This section looks for the pressure that gives Si2GeO6 (C222) a change in volume per atom of -10.326 %, within 0.400 %. All runs use LDA in CP2K 2026.2. Calculations are available only at 3, 6, 9 and 12 GPa.

The search starts at 3 GPa. The result is -2.533 %. A value that is too high came from the first run. That run used a setting at the end of the range. The remaining candidates all lie on one side. 9 GPa comes next. The result is -7.388 %. By a straight line through the last two results, the target lies at about 12.6 GPa. Of the available settings, 12 GPa is nearest. It yields -10.174 %. The target of -10.326 % is reached within the tolerance. The search ends after three runs.